Target: a minimum direct gap of 2.186 eV for ScInN2 (R-3m), within 0.005 eV. The setting varied is biaxial strain in the (0001) plane, and each run uses PBE in SIESTA. Runs can be performed only at -2, -1, 0, +1 and +2 %.

Starting at 0 % gives 2.152 eV. As the value is too low and the direction is not yet known, the next run is at +1 %. It yields 2.029 eV. The last step increased the distance from the target. A run at -1 %, on the other side, gives 2.184 eV. This is within the tolerance, so the search ends.